For Li4PH (I4_1/a), the electron affinity depends on the thickness of a film with (001) faces. The aim is an electron affinity of 1.87 eV, within 0.01 eV. We calculate it with PBEsol in CP2K 2026.2. The geometries were not relaxed with the same method. They had been relaxed with r2SCAN in advance. Only the settings 6, 9, 12.1 and 15.1 Å can be computed. Values between them are not available.

A first calculation at 9 Å yields 1.95 eV. The result lies too high. A single run cannot tell us the direction. A second run at 12.1 Å gives 2.08 eV.

The last step went the wrong way. The next run is at 6 Å, on the other side. It gives 1.86 eV. That value falls within the tolerance, and the search stops here.

The table gives every run from the steps above. Rows follow the order of calculation.

| thickness (Å) | electron affinity (eV) |
|---|---|
| 9 | 1.95 |
| 12.1 | 2.08 |
| 6 | 1.86 |